Screening crystals with the half-Heusler structure for a target minimum direct gap

This search aimed to find, among 12 crystals with the half-Heusler structure, one whose minimum direct gap came within 0.040 eV of 1.905 eV. Each candidate was calculated in turn with r2SCAN using GPAW. The volume per atom of each candidate was already known from earlier calculations and is listed below.

```json
[
  {"candidate": "ZrCoSb", "volume per atom (Å³)": 18.6},
  {"candidate": "ScNiAs", "volume per atom (Å³)": 16.2},
  {"candidate": "SrCuSb", "volume per atom (Å³)": 25.9},
  {"candidate": "ScAuSi", "volume per atom (Å³)": 19.5},
  {"candidate": "ZrCoAs", "volume per atom (Å³)": 16.3},
  {"candidate": "TiNiSn", "volume per atom (Å³)": 17.1},
  {"candidate": "HfNiSn", "volume per atom (Å³)": 18.7},
  {"candidate": "NbCoSn", "volume per atom (Å³)": 17.4},
  {"candidate": "ZrNiSn", "volume per atom (Å³)": 19.0},
  {"candidate": "ZnHF", "volume per atom (Å³)": 9.7},
  {"candidate": "NbCoSi", "volume per atom (Å³)": 14.7},
  {"candidate": "ScNiBi", "volume per atom (Å³)": 20.0}
]
```

Earlier results for crystals with the half-Heusler structure showed that those with a larger volume per atom mostly had a smaller minimum direct gap, and this guided the choice of candidates.

1. First, ZrNiSn was calculated, with a result of 1.166 eV.
2. Since the result was too low, the next candidate was chosen with a smaller volume per atom. This was NbCoSi (14.7 Å³), which gave 1.490 eV.
3. As the result lay below the target, ZnHF was taken next for its smaller volume per atom of 9.7 Å³, and it gave 2.656 eV.

No candidate was found to meet the requirement. From the computed values and the search rule, the volume per atom of the wanted crystal was expected to lie between 9.7 Å³ and 14.7 Å³. None of the candidates not yet calculated fell there. The best result remained 1.490 eV, obtained for NbCoSi, after three runs in total.